### Searching crystals of space group P-3m1 that contain tin for a target elastic constant C44

Using the unnamed code with r2SCAN, we calculate the elastic constant C44 of 11 crystals of space group P-3m1 that contain tin one at a time, until one reaches 45 GPa within 1 GPa. Earlier calculations give the formation energy of each candidate, listed below.

```
candidate	formation energy (eV/atom)
NiAgSn2	-0.0644
NiPdSn2	-0.3476
AgAuSn2	-0.0473
CuPdSn2	-0.2474
Sn3SeS2	-0.4079
Ba3ZrSn2O9	-2.8612
AgPdSn2	-0.2119
CuAuSn2	-0.0812
ZnNiSn2	-0.1149
PdPtSn2	-0.5607
SnPb2Se3	-0.5889
```

Among crystals of space group P-3m1 that contain tin, a higher formation energy has mostly gone with a lower elastic constant C44 in earlier results, and the search uses this as a guide. The first candidate is AgAuSn2, with an elastic constant C44 of 26 GPa. With the result too low, we turn to SnPb2Se3, which has a lower formation energy (−0.5889 eV/atom). Result: 45 GPa. Here the search ends, since this is the crystal that was looked for.